### Data for crystals of space group R3m that contain phosphorus: locating a given elastic constant C12

Calculations with PBEsol in VASP are used to find, among 9 crystals of space group R3m that contain phosphorus, one whose elastic constant C12 is 39.93 GPa within 0.90 GPa. Candidates are taken one at a time. The table below gives the formation energy of each candidate, taken from earlier calculations.

```
candidate,formation energy (eV/atom)
Al4As2PN,-0.44
Ga5As4P,-0.33
In4As3P,-0.19
GaIn3As3P,-0.19
In5As2P3,-0.19
Al5As2P3,-0.51
In7Sb2As4P,-0.13
B5As2P3,-0.25
Ga5As2P3,-0.36
```

The choice is guided by earlier results for crystals of space group R3m that contain phosphorus: within that group, those with a higher formation energy mostly show a lower elastic constant C12.

Beginning with In7Sb2As4P, the result is 37.70 GPa. That falls short, so the next candidate is In4As3P, with a lower formation energy of -0.19 eV/atom. The calculation gives 39.79 GPa. The search therefore ends here, after two runs, with this crystal as the answer.